Which of 9 films with (110) faces that contain nitrogen has a density of states near the Fermi level of 0.940 states/eV per atom, within 0.020 states/eV per atom? The density of states near the Fermi level is calculated for one candidate at a time with PBE in GPAW 26.7.0.

The table below lists the mean nearest-neighbour distance of the candidates, as obtained in earlier calculations.

```
candidate,crystal structure,film,mean nearest-neighbour distance (Å)
WMoN2(110),I4mm,4.0 Å,1.98
HfNbCN(110),P4/mmm,9.0 Å,2.17
HfN(110),rock salt,11.3 Å,2.22
CoN(110),zinc blende,4.5 Å,1.77
ZrHfN2(110),P4/mmm,6.9 Å,2.22
Ti2N(110),I4_1/amd,7.3 Å,2.01
TiN(110),rock salt,4.5 Å,2.06
Ti2CN(110),P4/mmm,4.3 Å,2.08
V2CN(110),P4/mmm,4.1 Å,2.00
```

Earlier results for films with (110) faces that contain nitrogen show a tendency for the density of states near the Fermi level to be lower when the mean nearest-neighbour distance is larger. This is used to guide the selection. Starting with V2CN(110), we obtain a density of states near the Fermi level of 1.033 states/eV per atom. This is too high, so a crystal with a larger mean nearest-neighbour distance comes next: TiN(110), whose mean nearest-neighbour distance is 2.06 Å. It gives 0.568 states/eV per atom. From the last two results, a linear estimate suggests a mean nearest-neighbour distance of about 2.01 Å. We therefore calculate Ti2N(110), whose mean nearest-neighbour distance of 2.01 Å is the closest left, and obtain 0.934 states/eV per atom. This crystal is therefore the one that was sought, and the search ends after three runs.